For SrSi (Cmcm), the thickness of a film with (001) faces is sought at which a surface energy of 0.654 J/m² is obtained, with a tolerance of 0.006 J/m². All runs were carried out with PBE in GPAW 26.7.0. Only the settings 4.1, 8.1, 12.2 and 16.2 Å could be sampled in the runs.

The first calculation, at 16.2 Å, gives 0.566 J/m². With the first run placed at the extreme setting and its value too low, all remaining candidates lay on one side. Of these, 12.2 Å was calculated next and yielded 0.582 J/m². The change moved the result towards the target without reaching it, so the setting is advanced further to 8.1 Å. This gives 0.653 J/m². This meets the target: at 8.1 Å, 0.653 J/m² is obtained.